This entry records the search for the pressure at which the mean nearest-neighbour distance of CsCaBr3 (cubic perovskite) reaches 2.99 Å, within 0.01 Å. Each run is an r2SCAN calculation performed in VASP 6.6.1. Calculations are available only at the following settings: 0, 1.5, 3 and 6 GPa.

The search begins at 6 GPa, where the result is 2.92 Å.

So far the result is too low. It is known that pressure usually brings the atoms closer together. The search therefore moves to 3 GPa, which yields 2.99 Å. This lies within the tolerance around the target of 2.99 Å, and the search ends after two runs.